**Finding the biaxial strain in the (0001) plane at which ZrHfN2 (P-6m2) has a desired density**

Calculations with PBEsol in SIESTA 5.4.2 were used to locate the biaxial strain in the (0001) plane at which the density of ZrHfN2 (P-6m2) came to 10.922 g/cm³, within 0.020 g/cm³. Only the settings -3, -2, -1 and 0 % were available for the calculations.

The first run, at 0 %, gave 10.589 g/cm³. The result was too low, so the next setting was taken on the side indicated by the relation that stretching a crystal usually lowers its density. -1 % was then calculated, giving 10.759 g/cm³.

Drawing a straight line through the last two points gave an estimate of about -2.0 %. The nearest available setting was -2 %, which gave 10.924 g/cm³. The result was accordingly accepted as matching the target of 10.922 g/cm³, and the search was stopped.

The following table records every run described above, in chronological order.

```
strain (%)  density (g/cm³)
0                    10.589
-1                   10.759
-2                   10.924
```